# Looking through crystals of space group I4/mmm for a wanted shear modulus

Search over 11 crystals of space group I4/mmm for a shear modulus of 124.69 GPa, to within 4.00 GPa. Calculations: PBE in the unnamed code, one crystal at a time.

From previous calculations, the mean nearest-neighbour distance of each candidate is as follows.

```
candidate    mean nearest-neighbour distance (Å)
Y2AlIn5                                   3.2405
Cs2RbF3                                   2.9172
CoSi2                                     2.3381
ZrAl3                                     2.8385
Hf3CN2                                    2.2734
Y2ScGaN4                                  2.3202
CuAgSn                                    2.7428
Na4MgTe2Cl2                               2.7964
Cs2RbCl3                                  3.4192
Be12Co                                    2.1248
Sc2InN3                                   2.2334
```

Earlier results for crystals of space group I4/mmm show that those with a larger mean nearest-neighbour distance mostly have a lower shear modulus. Used this to choose the next candidate.

For Cs2RbF3, taken first, the calculated shear modulus is 10.28 GPa.

Too low, so next a crystal with a smaller mean nearest-neighbour distance: Sc2InN3 (mean nearest-neighbour distance 2.2334 Å), which gives 122.13 GPa.

This is the crystal sought (target 124.69 GPa). Search stopped after two runs.